A crystal with a set Young's modulus, chosen from crystals that contain nitrogen

The Young's modulus of 13 crystals that contain nitrogen is calculated one by one with PBEsol in VASP 6.6.1 until one comes within 10.0 GPa of 430.2 GPa.

Earlier calculations give the following formation energy for each of the candidates.

| candidate | structure | formation energy (eV/atom) |
|---|---|---|
| NaTiCuN2 | P-4m2 | −0.663 |
| ScAlGa2N4 | Cmmm | −0.925 |
| Ta2WMoN4 | Pmm2 | −0.883 |
| In4P3N | P-43m | −0.063 |
| Sc2AlIn3N6 | P31m | −0.818 |
| Zr3CN | R-3 | −1.150 |
| LiFeN | P6_3mc | −0.403 |
| Hf3CN2 | P6_322 | −1.581 |
| CaTaNO2 | P4mm | −2.419 |
| Cr3AlN | Pm-3m | −0.395 |
| NaSbN2 | I-42d | 0.090 |
| Sc2AlGaN4 | Pmmm | −1.303 |
| Zr2SiN3 | P-3m1 | −1.258 |

Since earlier results for crystals that contain nitrogen show that those with a higher formation energy mostly have a lower Young's modulus, the formation energy of each candidate offered a guide to where its Young's modulus would lie.

The first candidate is Cr3AlN, and its Young's modulus comes out as 306.4 GPa.

This is below the target, and ScAlGa2N4 is chosen next for its lower formation energy of −0.925 eV/atom. It yields 369.8 GPa.

According to a straight line through the last two results, a formation energy of about −1.430 eV/atom should meet the target. The closest of the remaining crystals is Sc2AlGaN4, with −1.303 eV/atom, which gives 376.7 GPa.

The result lies below the target. The next candidate therefore has a lower formation energy: Hf3CN2, at −1.581 eV/atom, which gives 426.5 GPa.

This is the crystal sought, since its result meets the target of 430.2 GPa.